Finding the thickness of a film with (110) faces that gives HgSe (zinc blende) a target electron affinity

We search for the thickness of a film with (110) faces that brings the electron affinity of HgSe (zinc blende) to 5.27 eV ± 0.05 eV. All runs use LDA in PySCF 2.15.1. The geometries used here come from a prior r2SCAN relaxation. The choice of setting is limited to 4.3, 8.7, 13 and 17.4 Å.

We start at 4.3 Å. The result is 4.30 eV.

The starting setting was at the edge of the range, and its value is too low. So the search can only move one way. Next is 8.7 Å, with a result of 4.84 eV.

The last step went the right way but not far enough. The next run is at 17.4 Å. It gives 5.24 eV.

This value is within the tolerance of the target. The search took three runs in total.